# The density of states near the Fermi level of films with (110) faces that contain niobium: finding a match to a target

One at a time, 10 films with (110) faces that contain niobium are calculated with PBE in VASP until one has a density of states near the Fermi level of 1.47 states/eV per atom, within 0.04 states/eV per atom. Earlier calculations supply the following values of mean nearest-neighbour distance:

```
candidate       crystal structure                     film  mean nearest-neighbour distance (Å)
NbC(110)              zinc blende                    5.1 Å                                2.037
Ta2NbSiC2(110)               I4mm                    4.4 Å                                2.164
NbAlRu2(110)               P4/mmm                    4.4 Å                                2.579
Nb3Mo4(110)                  C2/m                    9.2 Å                                2.625
TiNb2CN2(110)                I4mm                    6.6 Å                                2.106
HfNbC2(110)                P4/mmm                    6.9 Å                                2.222
ZrNbCN(110)                P4/mmm                    6.9 Å                                2.203
Ta2Nb3(110)                     –  12 Å, Ta at the surface                                2.801
NbVBC(110)                      –   8 Å, Nb at the surface                                2.085
Hf2NbC3(110)                    –  10 Å, Nb at the surface                                2.223
```

Earlier results for films with (110) faces that contain niobium show that those with a larger mean nearest-neighbour distance mostly have a higher density of states near the Fermi level. This guides the choice.

The first result, for TiNb2CN2(110), is 0.44 states/eV per atom.

Too low. Moving to a larger mean nearest-neighbour distance, the next candidate is Nb3Mo4(110) (2.625 Å), which yields 1.03 states/eV per atom.

That is too low, so a crystal with a larger mean nearest-neighbour distance comes next: Ta2Nb3(110), with 2.801 Å. It gives 1.57 states/eV per atom.

For a target of 1.47 states/eV per atom, the search rule and the results so far narrow the mean nearest-neighbour distance to between 2.625 Å and 2.801 Å. No untried candidate lies in this interval, so the search stops here. The closest result remains 1.57 states/eV per atom, for Ta2Nb3(110).